Here we search for one setting. What share of Zn replaced by Cu brings the lattice parameter c of ZnO (P4_2/mnm) to 3.2638 Å? We accept any result within 0.0030 Å. The runs use UPET with PET-OMat-S. Runs are possible at 0, 6.25, 12.5 and 25 %, and at no other setting.

We begin with a run at 6.25 %. It returns 3.2745 Å.

We are too high, and one point says nothing about the slope. Next we run at 12.5 %, and get 3.2618 Å.

That meets the target of 3.2638 Å. The answer is 12.5 %, with 3.2618 Å. It took two runs.

For the exact target of 3.2638 Å, interpolation between the runs gives about 11.52 %.